Out of 9 crystals of three elements, which has an effective electron mass of 1.33 mₑ, within 0.04 mₑ? I computed candidates one after another with LDA+U in VASP. The crystal structures used here were relaxed with PBEsol first.

The minimum direct gap of every candidate is already known from previous calculations:

```
candidate           minimum direct gap (eV)
SiCO4 (P2_1)                            6.2
TiTeO4 (Cmmm)                           1.2
SnTeO4 (Cmmm)                           1.8
GeTeO4 (Cmmm)                           1.7
Mg2Pd3O8 (P6_3mc)                       0.7
ZnCr2O4 (I4_1/amd)                      2.6
HfZnO3 (R3c)                            3.8
Sr3TeO6 (R-3)                           3.6
Mg2Pt3O8 (P6_3mc)                       1.0
```

Earlier results for crystals of three elements show that a larger minimum direct gap mostly goes with a smaller effective electron mass, which guides the choice here. Starting with Sr3TeO6: 0.45 mₑ. Too low. A smaller minimum direct gap should help, so the next candidate is Mg2Pd3O8, with a minimum direct gap of 0.7 eV. It gives 1.37 mₑ. That is the one, so no further candidates need to be checked.